# Finding the pressure at which Cs2O (R-3m) has the desired maximum zone-centre phonon frequency without LO shift

At what pressure does the maximum zone-centre phonon frequency without LO shift of Cs2O (R-3m) reach 314.3 cm⁻¹, within 1.0 cm⁻¹? This is determined by calculations with PBEsol in VASP. Runs can be carried out at the following settings only: 0, 1.5, 3 and 4.5 GPa.

A first run is made at 0 GPa. It gives 286.6 cm⁻¹. The first value, obtained at the extreme setting, falls short of the target. Only one side is left open, and the next run, with 1.5 GPa, gives 292.2 cm⁻¹.

The last step went the right way but not far enough, so the next run is at 4.5 GPa. It gives 313.9 cm⁻¹. This agrees with the target of 314.3 cm⁻¹ within the tolerance. The search stops.